## Looking for the right lattice parameter c among crystals of space group I-42m that contain sulfur

We are looking for a crystal with a lattice parameter c of 10.708 Å, within 0.080 Å, among 14 crystals of space group I-42m that contain sulfur. The lattice parameter c of each candidate is calculated with PBE in SIESTA 5.4.2, one by one.

Here is the known mean atomic mass for each candidate:

```
candidate	mean atomic mass (u)
TiCu4S4	48
Cu2ZnSnS4	55
Li4TiS4	23
Mg2GaCuS4	39
ZnAg2SnS4	66
Zr3HfS8	59
ZnAg2SiS4	55
Li3PS4	23
TiCdCu2S4	52
ZnAg2PbS4	77
MnCu2SnS4	54
ZnAg2GeS4	60
Li2TiCu2S4	35
ZnAu2GeS4	83
```

Earlier results for crystals of space group I-42m that contain sulfur offer a useful guide: those with a higher mean atomic mass mostly have a larger lattice parameter c as well.

Cu2ZnSnS4 goes first, and its lattice parameter c comes out at 10.968 Å. The result is above the target, so we turn to a crystal with a lower mean atomic mass, namely TiCu4S4 (48 u), which gives 10.709 Å. That matches the target of 10.708 Å, so this crystal is the one the search was after.